Picking, from crystals that contain iridium, a crystal with a chosen net spin moment per atom

We are given 13 crystals that contain iridium and need one with a net spin moment per atom of 0.86 μB, to within 0.04 μB. Candidates are calculated one by one using PBE in VASP 6.6.1. Structural relaxation was not part of these runs: it had been done before with PBEsol. Here are the candidates together with their density of states near the Fermi level, taken from earlier calculations.

| candidate | DOS within 0.2 eV of the Fermi level (states/eV per atom) |
|---|---|
| FeIrTeC (Pmn2_1) | 0.582 |
| Fe2CoPt2Ir3 (Pmm2) | 1.034 |
| KMnIrAs2 (I-4m2) | 0.350 |
| Co2NiIr (P3m1) | 1.280 |
| SrCaScIrO6 (F-43m) | 0.555 |
| Co2RhIr (R-3m) | 1.441 |
| CrIr3Si4 (R3) | 0.648 |
| Sr2IrS2O2 (I4/mmm) | 0.568 |
| CoRhIr2 (C2/m) | 1.132 |
| CoIr2Ru3 (P-3m1) | 1.062 |
| CoIr (P-3m1) | 1.037 |
| Ni2Cu2Ir (I4/mmm) | 1.396 |
| AlCo2Ir (Immm) | 1.016 |

Among crystals that contain iridium, earlier results show that the net spin moment per atom is mostly larger where the density of states near the Fermi level is higher. This rule guides the search.

Starting with Ni2Cu2Ir, the calculation gives a net spin moment per atom of 0.22 μB.

To bring the value up, the next candidate has a higher density of states near the Fermi level: Co2RhIr (1.441 states/eV per atom). It returns 0.90 μB.

This is the crystal we were looking for, so the search ends.